## ZnAl4Pt (I422): the strain along [001] under uniaxial stress required for a given volume per atom

The strain along [001] under uniaxial stress at which the volume per atom of ZnAl4Pt (I422) reaches 15.419 Å³, within 0.010 Å³, was determined by calculations with LDA in VASP 6.6.1. The settings at which runs are possible are limited to -1.6, -0.8, 0, +0.8 and +1.6 %.

At 0 %, the first run gave 15.533 Å³.

So far the value is too high. The next setting, -1.6 %, was picked on the side indicated by the fact that stretching a crystal usually gives it more volume, and it gave 15.414 Å³.

The target of 15.419 Å³ is met within the tolerance, so no further runs were needed.

From interpolation between the runs, about -1.533 % would be needed for exactly 15.419 Å³.